We ask at which biaxial strain in the (001) plane the in-plane stress of SiGeO4 (Cc) reaches -0.59 GPa, within 0.10 GPa, and answer with revPBE calculations in SIESTA. We treat the settings as a discrete list: -1.6, -0.8, +0.8 and +1.6 %. A run at any value outside this list is not possible.

A first calculation at +0.8 % gives 0.61 GPa. So far the result is too high. We know that more stretching needs more tensile stress. This points us to -1.6 %, and the run there gives -1.24 GPa. A linear estimate from the last two runs points to about -0.76 %. We run at -0.8 %, the closest setting we have, and get -0.61 GPa. With this value inside the tolerance, the search is complete after three runs.